The aim was to find the biaxial strain in the (111) plane at which the in-plane stress of Pd3Sn (Cu3Au type) reached 3.7 GPa, within 0.9 GPa. This was answered with PBEsol calculations in VASP. The set of settings was fixed in advance at -3, -1.5, +1.5 and +3 %, so runs could be made at these values only.

The first run, at −1.5 %, gave −5.2 GPa.

The next setting, +3 %, was chosen on the side indicated by the fact that more stretching needs more tensile stress, as the value so far was too low. It gave 7.4 GPa.

A straight line through the last two runs reached the target at about +1.7 %. The nearest setting available, +1.5 %, gave 4.2 GPa.

This was close enough to 3.7 GPa, and the search was closed after three runs.